For TiReSeS3 (P3m1), we look for the pressure that brings the density to 6.338 g/cm³, allowing a tolerance of 0.030 g/cm³. Each run is a calculation with PBE+D3(BJ) in GPAW 26.7.0. It is worth stating the constraint explicitly: the only settings available for runs are 0, 1.5, 3 and 6 GPa.

A first run at 3 GPa yields 6.495 g/cm³.

The value so far is too high. Since pressure raises the density, the next setting should lie on the side this indicates, and so we take 0 GPa, which gives 6.158 g/cm³.

A straight line through the last two runs reaches the target at about 1.6 GPa. The nearest available setting is 1.5 GPa, and it gives 6.338 g/cm³.

That lies within the tolerance of the target, so the search ends here.